Search over strain along a shortest lattice vector under uniaxial stress for In6Se5S (single layer). Target ionisation energy: 6.33 eV within 0.01 eV. Each run is an r2SCAN calculation in the unnamed code. The available settings are -2, -1, 0, +1 and +2 %. No others can be run.

First setting -1 %. The value comes out as 6.31 eV. Below target. With one point the trend is unknown, so +1 % is tried next. Result: 6.26 eV.

By a straight line through the last two results, the target lies near -1.8 %. -2 % is the closest setting available. It yields 6.33 eV. The target was 6.33 eV. This result is within the tolerance. No further runs are needed.

All runs are listed below in the order they were made.

```
strain (%),ionisation energy (eV)
-1,6.31
1,6.26
-2,6.33
```